Search among crystals that contain selenium for a target density

Which of 9 crystals that contain selenium has a density of 5.452 g/cm³, within 0.100 g/cm³? The density is calculated with PBE+D3(BJ) in VASP, one candidate at a time. The following table gives the mean atomic mass of each candidate, known before the search.

| candidate | structure | mean atomic mass (u) |
|---|---|---|
| Bi8Te5Se | P2/m | 171 |
| Sc2TeSe2 | R3m | 75 |
| Ti3WSe5S3 | Pm | 68 |
| GaInTeSe | P-6m2 | 98 |
| ZrTaW2Se6S2 | Pm | 98 |
| TaMoSe4 | Cm | 99 |
| InBiTeSe2 | R3m | 122 |
| NbW3Te3Se5 | Cm | 119 |
| Bi4Se5S | C2/m | 126 |

Earlier results for crystals that contain selenium show that those with a higher mean atomic mass mostly have a higher density. This guides the choice of candidates. The calculation for InBiTeSe2 comes first and yields 7.139 g/cm³. Above target, so the next candidate is Sc2TeSe2, with a lower mean atomic mass of 75 u. It gives 5.056 g/cm³. Too low. A crystal with a higher mean atomic mass is chosen, GaInTeSe (98 u), and gives 5.459 g/cm³. This matches 5.452 g/cm³ within the tolerance. The search ends here.